For Ba2HfTiO6 (P4/mmm), the pressure giving a lattice parameter a of 4.1079 Å within 0.0040 Å is located with CHGNet 0.3.0 calculations in the chgnet package. Results can be obtained at 0, 2.5, 5 and 10 GPa and at no intermediate or additional settings.

Starting at 0 GPa, the result is 4.1371 Å.

It is known that pressure usually shortens the lattice parameters. With the current value too high, 2.5 GPa was therefore chosen next, and 4.1167 Å was obtained.

The direction was right, but the change was too small. At 5 GPa, further on, 4.0974 Å is obtained.

The target of 4.1079 Å is bracketed by the adjacent settings 2.5 GPa and 5 GPa, neither of which is close enough. The best available result is therefore 4.1167 Å, from 2.5 GPa. A straight line between the two results reaches 4.1079 Å at approximately 3.6 GPa.